Finding the share of Sn replaced by Ge at which HfNiSn (half-Heusler) reaches a target lattice parameter a

We wanted to find the share of Sn replaced by Ge at which the lattice parameter a of HfNiSn (half-Heusler) came to 5.98 Å, within 0.01 Å, and answered this with PBEsol calculations in GPAW. Only 0, 25, 50, 75 and 100 % were open to calculation, so the answer had to be chosen from among these values.

A first run was made at 100 %. It gave 5.80 Å. With the first run at the end of the available range and its result too low, every remaining candidate lay on one side. We took 75 % next and obtained 5.86 Å.

Drawing a straight line through the last two results, we estimated the target at about 25 %. We ran at 25 %, the nearest available setting, and obtained 5.98 Å. This was within the tolerance of the target, and the search ended after three runs.

Each of the runs above appears in the table below, listed in the order of calculation.

| share replaced (%) | a (Å) |
|---|---|
| 100 | 5.80 |
| 75 | 5.86 |
| 25 | 5.98 |